Among 11 films with (11-20) faces, an electron affinity of 4.4 eV, within 0.1 eV, is sought. Each candidate is calculated in turn with PBE+D3 in CP2K. All calculations used structures relaxed earlier with PBE. The table gives the band gap of every candidate from earlier calculations.

\begin{tabular}{lrrr}
\hline
candidate & crystal structure & film & band gap (eV) \\
\hline
Na3Li3Sb2(11-20) & P3m1 & 7.6 Å & 0.7 \\
GaInSb2(11-20) & R3m & 6.8 Å & 0.2 \\
LaLuO3(11-20) & P3m1 & 7.5 Å & 2.8 \\
Al2Ga3As3P2(11-20) & R3m & 6.0 Å & 0.4 \\
Zn3CdS4(11-20) & – & 8 Å, S at the surface & 2.3 \\
GaInBi2(11-20) & P3m1 & 9.4 Å & 0.5 \\
Cd5Te2Se2S(11-20) & R3m & 4.5 Å & 2.0 \\
Ga2AsP(11-20) & R3m & 6.0 Å & 0.4 \\
NaLiAl2S4(11-20) & P3m1 & 9.6 Å & 2.2 \\
RbLaO2(11-20) & R-3m & 5.6 Å & 1.4 \\
Al2GaSb3(11-20) & P3m1 & 4.4 Å & 1.3 \\
\hline
\end{tabular}

The choice is guided by earlier results for films with (11-20) faces: a larger band gap usually comes with a smaller electron affinity.

1. The first candidate is Na3Li3Sb2(11-20), with an electron affinity of 2.7 eV.
2. The result lies below the target, so GaInSb2(11-20) is tried next, as its band gap is smaller (0.2 eV). It gives 4.4 eV.

This meets the target within the tolerance, so the search ends here with this crystal.